Which of 12 crystals that contain magnesium has a minimum direct gap of 3.410 eV, within 0.100 eV? Candidates are calculated one at a time with PBEsol in GPAW 26.7.0. The geometries used here come from an earlier relaxation with r2SCAN.

The mean atomic mass of each candidate is already known and is listed below.

```
candidate,structure,mean atomic mass (u)
Mg2Zn3O5,Imm2,32.47
MgTiO3,R3c,24.03
MgSiO3,C2/c,20.08
MgH2,rutile,8.77
MgSn2O3,P3m1,51.62
Mg2GeSn2O8,C2/m,37.43
LiMgAs,half-Heusler,35.39
Y2Mg3Bi4,P-43m,120.74
Ca2Mg4Bi3As,P3m1,87.92
BaMgCl2F2,Cm,45.09
MgS,NiAs type,28.18
CaMg2CdSe4,Cm,64.62
```

Previous data on crystals that contain magnesium link a higher mean atomic mass to a smaller minimum direct gap in most cases, and that steers which candidate comes next. First candidate: Mg2GeSn2O8, with a minimum direct gap of 1.704 eV. Below target, so the next pick is MgH2, whose mean atomic mass, 8.77 u, is lower. Result: 4.389 eV. The two most recent results, joined by a straight line, point to a mean atomic mass of roughly 19.22 u. MgSiO3, with 20.08 u, is the nearest remaining candidate, and its calculation gave 4.802 eV. MgSiO3 moves the value away from the target, contrary to the rule of thumb. The mean atomic mass alone does not decide the outcome, so the search continues. With the value too high, LiMgAs comes next for its higher mean atomic mass of 35.39 u, and it gives 1.592 eV. A linear estimate from the last two results places the target near a mean atomic mass of 26.72 u. The closest remaining candidate is MgS (28.18 u), which gives 3.422 eV. That matches the target within tolerance, and the search ends with this crystal.